At which share of Cl replaced by Br does the volume per atom of NaCl (rock salt) reach 24.23 Å³, to within 0.20 Å³? Calculations with PET-OMAD-S in UPET are used to find out. Only the settings 0, 25, 50, 75 and 100 % are available for calculation.

The search starts at 0 %. The result there is 22.08 Å³.

With the first run already at an end of the range and its value too low, there was just one direction left to go. Moving that way to 50 % gave 24.19 Å³. Since this is close enough to 24.23 Å³, the search ends at this point.